Finding the strain along [010] under uniaxial stress that gives ZrHfTi2Si4Ge4 (C222) a chosen uniaxial stress

Which strain along [010] under uniaxial stress gives ZrHfTi2Si4Ge4 (C222) a uniaxial stress of -4.93 GPa, within 0.50 GPa? Runs with PBEsol in GPAW settle it. Calculations can be done at -1.5, -0.75, +0.75 and +1.5 % and at no other setting.

The search starts at +0.75 %, with a result of 2.48 GPa. -0.75 % comes next, because more stretching needs more tensile stress and the value so far is too high. It gives -2.51 GPa.

A straight line through the last two runs reaches the target at about -1.48 %. The nearest available setting is -1.5 %, which gives -5.23 GPa. The result lies within the tolerance, so no further run is needed.